## Finding a target Debye temperature in crystals of space group Im-3m that contain ruthenium

Among 8 crystals of space group Im-3m that contain ruthenium, we look for a Debye temperature of 661 K within 3 K. Candidates are run one after another, with r2SCAN in the unnamed plane-wave code.

The table lists the volume per atom of each candidate from earlier calculations.

```
candidate  volume per atom (Å³)
Al4Co3Ru                   11.8
Al4RhRu3                   13.2
Al4NiRu3                   12.9
Al4CoRu3                   12.8
Sc4AlRu3                   17.0
Al4Ni3Ru                   12.2
Al4Rh3Ru                   13.2
Sc4Al3Ru                   18.4
```

Earlier results for crystals of space group Im-3m that contain ruthenium show that a larger volume per atom mostly goes with a lower Debye temperature. This guides the choice.

First candidate: Al4Rh3Ru, with 553 K. The value is below the target. We move to a smaller volume per atom and try Al4Co3Ru (11.8 Å³), which gives 662 K. That matches 661 K. The search ends after two runs.